For FeCoNi2 (P4mm), the share of Ni replaced by Pt was sought at which the volume per atom equalled 10.58 Å³ to within 0.10 Å³. All runs used PBEsol in VASP 6.6.1. No runs could be made outside the settings 0, 25, 50, 75 and 100 %.

Run one was done at 50 % and gave 11.90 Å³. This was too high. With only one run, the direction was not yet known, so a second run was made at 75 %. It gave 12.55 Å³. The value moved away from the target, so the direction was reversed. At 25 % the result was 11.26 Å³.

Moving further in the same direction, a run at 0 % yielded 10.57 Å³. This satisfied the target value, 10.58 Å³, within the tolerance. The search was stopped after four runs. An interpolation between the runs put exactly 10.58 Å³ at approximately 0.4 %.

The runs described above are listed below in the order in which they were carried out.

```
share replaced (%)  volume per atom (Å³)
50                                 11.90
75                                 12.55
25                                 11.26
0                                  10.57
```